### Which strain along [0001] under uniaxial stress brings Mg2SiO4 (P-3m1) to the wanted volume per atom

Here is how I looked for the strain along [0001] under uniaxial stress that brings the volume per atom of Mg2SiO4 (P-3m1) to 10.742 Å³, within 0.009 Å³. All runs used rigid-ion Morse in LAMMPS. Keep in mind that the calculations can only be done at -1, 0, +1 and +2 %.

First I tried +1 % and got 10.817 Å³. With the current value too high, and given that stretching a crystal usually gives it more volume, the sensible next step was 0 %. It produced 10.770 Å³.

A straight line through the last two runs reaches the target at about −0.6 %. The nearest setting available is −1 %, which gave 10.726 Å³. Neither of the adjacent settings −1 % and 0 % gets within the tolerance, although 10.742 Å³ lies between what they give. The best of them is −1 %, with 10.726 Å³. By linear interpolation the target would be reached at about −0.6 %, which is not one of the available settings.